**Finding the shear strain between [11-20] and [1-100] that gave YCo5 (P6/mmm) a set mean nearest-neighbour distance**

Goal: a mean nearest-neighbour distance of 2.4541 Å (within 0.0004 Å) for YCo5 (P6/mmm), to be reached by adjusting the shear strain between [11-20] and [1-100]. All runs used PBEsol in VASP 6.6.1. Settings available for the runs: 0, +0.75, +1.5 and +2.25 %. Nothing in between could be run.

The first run, at 0 %, gave 2.4594 Å.

The result of the first run, made at an end of the range of settings, was too high. That left only the settings on one side. +1.5 % was tried next and gave 2.4544 Å. The result lay within the tolerance, so the search stopped there.